At what thickness of a film with (110) faces does InP (zinc blende) reach a minimum direct gap of 0.94 eV, within 0.05 eV? Calculations with PBEsol+D3(BJ) in PySCF 2.15.1 can answer that, as follows. Before these calculations, the structures had been relaxed with a different method, PBE. Runs can be set up at 4.2, 8.4, 12.6 and 16.8 Å, but not at any setting other than these.

The first run, at 16.8 Å, gives 0.83 eV. At an end of the range, the first value was too low. There is nothing further out to try, so the search steps inward to 12.6 Å, where the value is 0.96 eV. This result is close enough to 0.94 eV, and the search ends after two runs.